The candidates are 11 crystals that contain iron, and the target is a density of states near the Fermi level of 0.486 states/eV per atom, within 0.030 states/eV per atom. Calculations with PBEsol in GPAW 26.7.0 treat them one at a time.

For each candidate, the mean nearest-neighbour distance is known from earlier calculations and appears in the following table.

```
candidate   structure  mean nearest-neighbour distance (Å)
Fe2BiPO6          R3m                                 1.82
MnFeCo2Ni4       Pmm2                                 2.46
HfCrFe2        P4/mmm                                 2.48
Mn3Fe4           R-3m                                 2.40
Al3Fe5           Cmmm                                 2.43
TiVFe2         P4/mmm                                 2.48
TiFe3O6            R3                                 1.93
Fe4Co5Pt         Cmmm                                 2.41
FeCo2Ni        P4/mmm                                 2.46
GaFe2Au       Heusler                                 2.60
FePtSi4          R-3m                                 2.32
```

Earlier results show a trend among crystals that contain iron: the mean nearest-neighbour distance and the density of states near the Fermi level mostly rise together, so a larger mean nearest-neighbour distance points to a higher density of states near the Fermi level. The candidates are chosen accordingly.

The first candidate is TiVFe2, with a density of states near the Fermi level of 0.939 states/eV per atom.

This is too high, so a crystal with a smaller mean nearest-neighbour distance is next: TiFe3O6, with 1.93 Å. It gives 0.549 states/eV per atom.

A linear estimate from the last two results places the target near a mean nearest-neighbour distance of 1.84 Å. The closest remaining candidate is Fe2BiPO6 (1.82 Å), which yields 0.371 states/eV per atom.

The results so far, read with the rule that directed the search, narrow the mean nearest-neighbour distance of the wanted crystal to the range from 1.82 Å to 1.93 Å. No candidate not yet computed falls within it, so the search ends here after three runs. The best approach to the target of 0.486 states/eV per atom was 0.549 states/eV per atom, obtained for TiFe3O6.